# Setting the formation energy of CsYHgSe3 (Cmcm) by share of Se replaced by S

Task: find the share of Se replaced by S at which the formation energy of CsYHgSe3 (Cmcm) reaches −1.4725 eV/atom, within 0.0040 eV/atom. Calculations use r2SCAN in GPAW 26.7.0. The run grid is fixed at 0, 16.7, 50, 83.3 and 100 %. Points between these settings cannot be run.

We begin at 50 % and get −1.5050 eV/atom.
Below target. We try 0 % to learn which way to move. It gives −1.4738 eV/atom.
That meets the target of −1.4725 eV/atom within the tolerance. No further runs are needed.